At which biaxial strain in the (001) plane the volume per atom of BaSr2Sn3O6 (C2) reaches 16.520 Å³, within 0.040 Å³, is determined below by a series of LDA calculations in the unnamed plane-wave code. The available runs are restricted to the settings -3.6, -2.4, -1.2 and 0 %.

At 0 %, the first run yields 16.760 Å³.

It is known that stretching a crystal usually gives it more volume. With the present value too high, the appropriate next setting is -2.4 %, and it gives 16.229 Å³.

A straight line through the last two runs reaches the target at about -1.1 %. The nearest available setting is -1.2 %, which gives 16.506 Å³.

This lies within the tolerance, and the search is complete after three runs.